The aim was to find, among 8 crystals of space group I-42m, one whose effective electron mass is 0.237 mₑ to within 0.020 mₑ. I used r2SCAN-L in VASP 6.6.1 and calculated one candidate at a time. Values of the band gap from earlier calculations are available for all candidates. They are listed here.

| candidate | band gap (eV) |
|---|---|
| Mg2AlCuS4 | 2.5 |
| Ga2CdSiAs4 | 0.6 |
| Li3PO4 | 6.4 |
| Zn2AlAgS4 | 2.2 |
| Mg2InCuS4 | 1.4 |
| AlCd2AgS4 | 1.6 |
| Mg2ScCuS4 | 2.1 |
| Li3BiO4 | 1.5 |

Among crystals of space group I-42m, earlier results show that those with a larger band gap mostly have a larger effective electron mass. I used this to guide the choice.

My first calculation was for Mg2AlCuS4. The result is 0.262 mₑ. That is too high, so I turned next to a crystal with a smaller band gap: Zn2AlAgS4, whose band gap is 2.2 eV. It gives 0.219 mₑ. This meets the target: Zn2AlAgS4 gives 0.219 mₑ, after two runs in all.